Which of 10 crystals of three elements has an effective hole mass of 0.79 mₑ, within 0.10 mₑ? The effective hole mass is calculated for one candidate at a time with MS2 in GPAW 26.7.0. The structures used here are those obtained from an earlier relaxation with r2SCAN. The table below lists the band gap of each candidate, taken from previous calculations.

```
candidate          band gap (eV)
LiInO2 (I4_1/amd)            2.1
LaTaO4 (P-4m2)               2.3
YTaO4 (P-4m2)                2.6
Al2SbP (P3m1)                0.8
Rb2Pt3Se4 (Fmmm)             1.2
TiSiC2 (P3m1)                1.2
MnHO2 (P2_1/c)               1.5
HfSiO4 (P-4m2)               2.8
HfSnO4 (P-4m2)               2.2
AlGa3P4 (Cm)                 1.9
```

For crystals of three elements, previous results indicate that the effective hole mass is mostly larger where the band gap is larger. The choice of candidates is guided accordingly. MnHO2 is calculated first. Its effective hole mass is 3.07 mₑ. Being too high, the last result points to a smaller band gap. Al2SbP, with 0.8 eV, is calculated next and gives 0.29 mₑ. The value lies below the target. Moving to a larger band gap, the next choice is Rb2Pt3Se4 (band gap: 1.2 eV), with the result 0.80 mₑ. This candidate satisfies the target within the tolerance, which completes the search after three runs.